## Tuning the electron affinity of WS2 (single layer) by strain along the line at right angles to a shortest lattice vector under uniaxial stress

Using PBEsol in Quantum ESPRESSO, we search for the strain along the line at right angles to a shortest lattice vector under uniaxial stress that gives WS2 (single layer) an electron affinity of 4.048 eV, within 0.010 eV. The settings available for the runs were 0, +0.8, +1.6 and +3.2 %, and no others.

At +0.8 %, the first calculation gives 3.855 eV. This is too low, but a single point does not show the direction, so we make a second run at +1.6 %. The result is 3.911 eV. The straight line through the last two points meets the target at roughly +3.56 %. At +3.2 %, the closest available setting, the result is 4.043 eV. Since the result now agrees with the target within the tolerance, no further runs are needed.